# How a crystal with a target electron affinity is picked out from films that contain arsenic

Among 15 films that contain arsenic, the one with an electron affinity of 3.9 eV is to be found, to within 0.1 eV. The candidates are calculated one at a time in GPAW with LDA. A different method, r2SCAN, had been used to relax the crystal structures before these calculations were made. Earlier calculations have provided the band gap of all candidates. They are collected in the following table.

```
candidate,crystal structure,film,band gap (eV)
GaIn2AsP2(010),Cc,18.5 Å,0.8
AlGa2AsP2(11-20),P3m1,7.9 Å,1.1
Ga5As4P(100),Imm2,7.9 Å,1.0
AlGa2As3(100),Imm2,6.0 Å,0.3
InAs(110),zinc blende,8.6 Å,0.8
AlGa2SbAs2(11-20),P3m1,8.2 Å,0.9
Al3SbAs2(110),–,"12 Å, Sb at the surface",0.5
SbAs(11-20),R3m,10.1 Å,0.2
RbPb2AsBr2(11-20),P-6m2,8.6 Å,0.7
AlIn2As3(100),I-4m2,4.2 Å,1.5
Al2GaAs2P(010),Imm2,5.9 Å,0.5
MgBe2As2(11-20),P-3m1,7.5 Å,1.1
Al3As2P(110),–,"12 Å, P at the surface",1.0
AlGaSbAs(11-20),R3m,4.2 Å,1.5
BaCdAsF(100),P4/nmm,8.8 Å,0.8
```

Earlier results for films that contain arsenic show that those with a larger band gap mostly have a smaller electron affinity. This is used to guide the choice of the next candidate. A value of 4.4 eV is obtained for Al3As2P(110), the first candidate. The value is too high. The next candidate is therefore AlIn2As3(100), whose band gap of 1.5 eV is larger, and 3.9 eV is found for it. This crystal is therefore the one that was looked for, and the search is complete.